Screening of crystals that contain carbon for a target elastic constant C13

To identify a crystal with an elastic constant C13 of 287.2 GPa (tolerance 5.0 GPa) among 9 crystals that contain carbon, MACE-MPA-0 calculations were run in MACE 0.3.16 for one candidate at a time. Earlier calculations had given the volume per atom of every candidate. These values are collected in the following table.

```json
[
  {"candidate": "HfTaAl4C5 (R3m)", "volume per atom (Å³)": 11.64},
  {"candidate": "Hf2TaC3 (I4/mmm)", "volume per atom (Å³)": 12.02},
  {"candidate": "TaNbSiC (P4/mmm)", "volume per atom (Å³)": 13.88},
  {"candidate": "HfTaNb2C4 (P-6m2)", "volume per atom (Å³)": 13.38},
  {"candidate": "CaC2 (I4/mmm)", "volume per atom (Å³)": 16.36},
  {"candidate": "HfTi2C3 (P-3m1)", "volume per atom (Å³)": 11.03},
  {"candidate": "Ta4NbMoC2N4 (P3m1)", "volume per atom (Å³)": 10.94},
  {"candidate": "MgNbC2 (P4/mmm)", "volume per atom (Å³)": 11.38},
  {"candidate": "TaW4C5 (P-6m2)", "volume per atom (Å³)": 10.48}
]
```

For crystals that contain carbon, previous results indicated that a larger volume per atom was mostly accompanied by a lower elastic constant C13. This trend was used to choose the next candidate.

The search began with HfTi2C3, which gave 140.7 GPa. The value was below the target. A crystal with a smaller volume per atom, TaW4C5 at 10.48 Å³, was calculated next and yielded 290.2 GPa. This crystal was therefore the one sought, and the search ended.